To find the biaxial strain in its plane at which the mean nearest-neighbour distance of MoS2 (single layer) comes to 2.3840 Å (within 0.0004 Å), I did a series of LDA calculations with VASP. For the setting itself, the options are limited to -1, -0.5, 0, +0.5 and +1 %.

The run at 0 % came first, with 2.3863 Å. With the current value too high, and given that stretching a crystal usually moves its atoms apart, the sensible next step was -0.5 %. It produced 2.3841 Å. This lands close enough to the target of 2.3840 Å, and the search ended after two runs.